### Screening crystals of space group P-3m1 that contain chlorine by band gap

This search goes through 8 crystals of space group P-3m1 that contain chlorine one at a time, calculating the band gap with PBE in GPAW, until one reaches 1.398 eV within 0.070 eV. The geometries used here come from an earlier relaxation with PBEsol. Each candidate's mean atomic mass, already known, is given below.

\begin{tabular}{lr}
\hline
candidate & mean atomic mass (u) \\
\hline
SrHfCl2 & 84.3 \\
K2AuCl3 & 63.6 \\
NaAgCl2 & 50.4 \\
Cu2AuCl3 & 71.7 \\
Li2AuCl3 & 52.9 \\
Ti2NCl & 36.3 \\
Li5AgCl6 & 29.6 \\
Rb2LiRhCl6 & 49.3 \\
\hline
\end{tabular}

The choice is guided by earlier results for crystals of space group P-3m1 that contain chlorine: in these, a higher mean atomic mass usually comes with a smaller band gap. For Cu2AuCl3, the first candidate, the band gap is 0.000 eV. Too low. A lower mean atomic mass should help, so Rb2LiRhCl6 (49.3 u) comes next, giving 1.708 eV. From the last two runs, a linear estimate points to a mean atomic mass of about 53.4 u. Li2AuCl3, with 52.9 u, is closest among the rest and yields 1.504 eV. The result is above the target, so we moved to K2AuCl3, whose mean atomic mass is higher at 63.6 u. It gives 1.425 eV. This crystal matches the target of 1.398 eV, and the search stops.